## Matching a target elastic constant C33 among crystals that contain zirconium

Which of 11 crystals that contain zirconium has an elastic constant C33 of 247 GPa, within 20 GPa? The elastic constant C33 is calculated with PBE in VASP 6.6.1, one candidate at a time. The table below shows each candidate's volume per atom, as found in earlier calculations.

| candidate | structure | volume per atom (Å³) |
|---|---|---|
| ZrHfNi2Sn2 | R3m | 19.2 |
| Ca2ZrHfO6 | P4/mmm | 14.0 |
| ZrGeO4 | I-4m2 | 12.8 |
| Zr2Zn | I4/mmm | 20.5 |
| Zr2CN | P4/mmm | 12.6 |
| ZrRuSi2 | P4/mmm | 15.3 |
| ZrB2 | P6/mmm | 10.3 |
| CaZrS3 | R32 | 24.1 |
| ZrPtRuSi2 | I-4m2 | 15.8 |
| Zr3MoN4 | P-6m2 | 11.6 |
| Zr5CN4 | I4/mmm | 12.3 |

In earlier results for crystals that contain zirconium, a lower elastic constant C33 mostly came with a larger volume per atom, so the volume per atom serves as a guide. Candidate one is CaZrS3, and it gives 100 GPa. The result is below the target. Moving to a smaller volume per atom, we try Zr2Zn (20.5 Å³), which gives 110 GPa. Too low, so the next pick has a smaller volume per atom. That is ZrRuSi2, at 15.3 Å³, and it comes out at 245 GPa. This crystal meets the target, so the search is done.